PtS2 (CdI2 type), electron affinity. Want 5.056 eV, within 0.020 eV. Will scan number of layers. rVV10 calculations in Quantum ESPRESSO. Crystal structures: relaxed with PBE+D3(BJ) first. The values here were calculated on those. The available settings are 1, 2, 3 and 4 layers. Nothing in between can be run.

First run at 3 layers: 4.993 eV. Value too low so far. Direction unknown, so tried 2 layers. Got 4.889 eV. Wrong way. Tried the other side, at 4 layers: 5.045 eV. That is within the tolerance. We stop here.